Using PBEsol in GPAW 26.7.0, runs at several settings of pressure are made until the lattice parameter c of Cs3Sb2Cl9 (P321) lies within 0.030 Å of 8.555 Å. The setting must be one of 0, 2, 4, 6 and 8 GPa, as no other runs are possible.

A first calculation at 0 GPa yields 9.219 Å.

Known from physics: pressure usually shortens the lattice parameters. With the current value too high, the search moves to 4 GPa and obtains 8.804 Å.

A straight line through the last two runs reaches the target at about 6.4 GPa. The nearest available setting is 6 GPa, which gives 8.673 Å.

The straight line through the last two points meets the target near 7.8 GPa. Next, then, is 8 GPa, with 8.564 Å.

Since this lies within the tolerance of the target value, no further runs are needed.